Goal: among 10 crystals of space group I4_1md, find one with an elastic constant C33 of 132.4 GPa (tolerance 10.0 GPa). Each candidate is calculated separately in SevenNet 0.13.0 at the SevenNet-l3i5 level. From previous calculations, the formation energy of each candidate is listed below.

\begin{tabular}{lr}
\hline
candidate & formation energy (eV/atom) \\
\hline
GaIrO4 & -1.1440 \\
NbP & -1.0077 \\
InIrO4 & -0.9833 \\
CrFeB2 & -0.4791 \\
TiSiO4 & -2.7382 \\
SiCO4 & -1.8199 \\
TiMoN & -0.9233 \\
LaIrGe & -0.8682 \\
LaAlGe & -0.7319 \\
AlIrO4 & -1.6456 \\
\hline
\end{tabular}

Earlier results for crystals of space group I4_1md show that those with a higher formation energy mostly have a lower elastic constant C33. This guides the choice. For TiSiO4, taken first, the elastic constant C33 is 521.7 GPa. The result is above target. Next comes LaAlGe, whose formation energy is higher at -0.7319 eV/atom, and it gives 131.4 GPa. This is the crystal that was looked for, so the search stops here.